Selecting among crystals of space group Pmm2 by Fermi velocity

The question is which of 12 crystals of space group Pmm2 has a Fermi velocity of 3.62 ×10⁵ m/s, within 0.09 ×10⁵ m/s. The Fermi velocity is calculated with LDA in the unnamed code, one candidate at a time.

Known values of mean atomic mass for the candidates are as follows.

<table>
<tr><th>candidate</th><th>mean atomic mass (u)</th></tr>
<tr><td>CsTiTeSe</td><td>96.8</td></tr>
<tr><td>Ru2SbS</td><td>89.0</td></tr>
<tr><td>Ru2AsO</td><td>73.3</td></tr>
<tr><td>Ru2PS</td><td>66.3</td></tr>
<tr><td>CsTiSeS</td><td>73.0</td></tr>
<tr><td>KTiSeS</td><td>49.5</td></tr>
<tr><td>Ru2SN</td><td>62.1</td></tr>
<tr><td>CsTiSeO</td><td>68.9</td></tr>
<tr><td>HfSnPbC</td><td>129.1</td></tr>
<tr><td>Ru2AsTe</td><td>101.2</td></tr>
<tr><td>Ru2AsSe</td><td>89.0</td></tr>
<tr><td>RbTiSeS</td><td>61.1</td></tr>
</table>

For crystals of space group Pmm2, earlier results link a higher mean atomic mass with a higher Fermi velocity in most cases, which indicates where to look next. The search opens with CsTiSeS, at 1.42 ×10⁵ m/s. The next candidate, Ru2AsTe, has a higher mean atomic mass of 101.2 u, chosen because the last result was too low. Its result is 3.68 ×10⁵ m/s. With this result the crystal sought is found, and no further candidates are examined.